This section determines the biaxial strain in the (0001) plane at which the mean nearest-neighbour distance of GeSnSe3S (P3m1) equals 2.566 Å to within 0.001 Å, using r2SCAN+D3(BJ) calculations in VASP. Calculations can be carried out only at -2.4, -1.6, -0.8 and 0 %.

The search begins at 0 %, where the value is 2.592 Å.

The current value is too high. It is known that stretching a crystal usually moves its atoms apart. The search therefore moves to -1.6 %, which yields 2.574 Å.

From a linear estimate based on the last two runs, the target lies at about -2.31 %. The next run is therefore made at -2.4 %, the nearest available setting, and gives 2.565 Å.

With this result inside the tolerance, the search ends.

The following table collects all runs described above, in chronological order.

| strain (%) | mean nearest-neighbour distance (Å) |
|---|---|
| 0 | 2.592 |
| -1.6 | 2.574 |
| -2.4 | 2.565 |